Using PBEsol in the unnamed code, we search for the biaxial strain in the (001) plane at which the in-plane stress of Ga4As3P (Amm2) equals -1.9 GPa to within 0.4 GPa. The calculations, however, can be carried out only at -3, -1.5, +1.5 and +3 %, so any answer has to come from among these settings.

The search opens with a run at +1.5 %, which gives 1.7 GPa.

So far the result is too high. Physics tells us that more stretching needs more tensile stress, and following that hint we move to -1.5 %, where the value comes out at -1.9 GPa. The result therefore lies close enough to the target of -1.9 GPa, and we stop after two runs.